Searching among crystals of four elements for a crystal with a set effective electron mass

The task is to find, among 12 crystals of four elements, one with an effective electron mass of 0.652 mₑ to within 0.020 mₑ. I run PBEsol in Quantum ESPRESSO 7.5 for one candidate after another. For each candidate, the band gap from earlier calculations is:

| candidate | structure | band gap (eV) |
|---|---|---|
| Sr4ZrHf3O12 | P4/m | 4.0 |
| AlGaInAs3 | Cm | 0.5 |
| AlGa4AsP4 | R3m | 1.2 |
| Zn4SiGeO8 | I-4 | 2.3 |
| ScAl2InN4 | R3m | 1.5 |
| CaMgSi2O6 | R-3 | 5.3 |
| Cd4P6ICl | C2 | 1.1 |
| MgZnGe2O6 | R3 | 3.0 |
| K2NaAlF6 | Fm-3m | 7.0 |
| Mg3Zn2CdTe6 | Cm | 1.3 |
| Zn4TeSeS2 | Pmm2 | 1.1 |
| YScIn2N4 | Pmm2 | 1.5 |

The choice follows what earlier results show for crystals of four elements, namely that the effective electron mass tends to rise with the band gap.

I start with AlGa4AsP4, which gives 0.368 mₑ. Since this falls short, the next candidate should have a larger band gap. I choose Sr4ZrHf3O12, at 4.0 eV, and get 0.658 mₑ. That matches the target of 0.652 mₑ within the tolerance, and I stop after two runs.